At which strain along [001] under uniaxial stress does the uniaxial stress of AgMo5 (P2/m) reach −3.30 GPa, within 0.30 GPa? I answer this with PBE calculations in VASP. The available settings are -2, -1, +1 and +2 %, and I have no runs between them.

My first run is at +2 % and yields 2.77 GPa. The value so far is too high. Since more stretching needs more tensile stress, I moved to −1 %, which gave −1.59 GPa. A linear estimate from the last two runs puts the target near −2.2 %, so I run at −2 %, the closest available setting. It gives −3.31 GPa. With this, the search is done. The result is within the tolerance, and it took three runs.

The following table gives every run from the steps above, listed in the order I ran them.

<table>
<tr><th>strain (%)</th><th>uniaxial stress (GPa)</th></tr>
<tr><td>2</td><td>2.77</td></tr>
<tr><td>−1</td><td>−1.59</td></tr>
<tr><td>−2</td><td>−3.31</td></tr>
</table>